# Which of the crystals of space group Pm has the wanted band gap?

Exercise: which of 12 crystals of space group Pm has a band gap of 2.1 eV, within 0.1 eV? The band gap is calculated with HSE06@PBE in GPAW, one candidate at a time. The structures used here come from an earlier relaxation with PBEsol. For every candidate we already know the mean atomic mass. The table gives it.

```
candidate	mean atomic mass (u)
Si5Ge	36
HfMoO5	51
GaAl3N4	26
Ga3InN4	48
ZnSnO2	54
GaIn3O6	51
AlGa5Sb6	92
CdSnH2O4	37
Ga2InBP4	49
ZnCd3Se4	90
Mg4ZnCdAs4	57
Zr2SiN4	38
```

Among crystals of space group Pm, a higher mean atomic mass mostly goes with a smaller band gap. This is known from earlier results, and it guides our choice.

We start with GaAl3N4. The result is 4.9 eV.

This is too high. So we pick a crystal with a higher mean atomic mass: ZnCd3Se4, with 90 u. It gives 1.6 eV.

The value falls short of the target. Next is Mg4ZnCdAs4, with a lower mean atomic mass, namely 57 u. The calculation gives 1.1 eV.

The value for Mg4ZnCdAs4 went away from the target. The mean atomic mass is clearly not the only factor. The search continues. We are too low. A crystal with a lower mean atomic mass should help. Zr2SiN4 has 38 u and gives 3.2 eV.

By a linear estimate, the target needs a mean atomic mass of about 48 u. The nearest crystal left is Ga3InN4, with 48 u. Its value is 2.1 eV.

This matches the target of 2.1 eV, so this crystal is the answer.